**Target lattice parameter a for SrSiO3 (cubic perovskite): a scan over pressure**

At which pressure does SrSiO3 (cubic perovskite) have a lattice parameter a of 3.615 Å, to within 0.005 Å? We address this with r2SCAN+D4 calculations in the unnamed code. Runs were possible only at the settings 0, 5, 10 and 15 GPa.

A first calculation at 0 GPa returns 3.650 Å.

The value obtained so far is too high. Since pressure usually shortens the lattice parameters, the search moves to 10 GPa. This run gives 3.602 Å.

Fitting a straight line to the last two runs points to about 7.3 GPa. We take 5 GPa as the nearest option. The result is 3.625 Å.

The search ends without a match. The target of 3.615 Å lies between the results for 5 GPa and 10 GPa. Neither result is within the tolerance. The best available setting is 5 GPa, which gives 3.625 Å. Linear interpolation places the target near 7.2 GPa.